## Search among crystals that contain titanium for a prescribed mean nearest-neighbour distance

Calculations with PBE in CP2K 2026.2 were performed for one candidate at a time, to identify which of 11 crystals that contain titanium has a mean nearest-neighbour distance of 2.84 Å within 0.02 Å.

Each candidate is listed below with its mean atomic mass, which was available before the search.

| candidate | mean atomic mass (u) |
|---|---|
| Sr2TiPbO6 (P4/mmm) | 53 |
| ZrTi3Se8 (C222) | 72 |
| CaTiO3 (R3m) | 27 |
| LaTiNO2 (I2_12_12_1) | 47 |
| TiTa (Cmmm) | 114 |
| TiCoNi2Ge4 (Pm) | 64 |
| TiCdSbN (P3m1) | 74 |
| Ti3SiO8 (C2/m) | 25 |
| TiGaO3 (cubic perovskite) | 33 |
| ZrTiC2 (P-6m2) | 41 |
| TiNbCN (Pmm2) | 42 |

The choice of candidates relied on earlier results for crystals that contain titanium, in which the mean nearest-neighbour distance is mostly larger where the mean atomic mass is higher.

1. For TiCoNi2Ge4, the first candidate, the calculated mean nearest-neighbour distance is 2.42 Å.
2. This is below the target, so a crystal with a higher mean atomic mass was chosen next: TiTa, whose mean atomic mass is 114 u. It gives 2.84 Å.

This crystal meets the criterion, and the search stops here.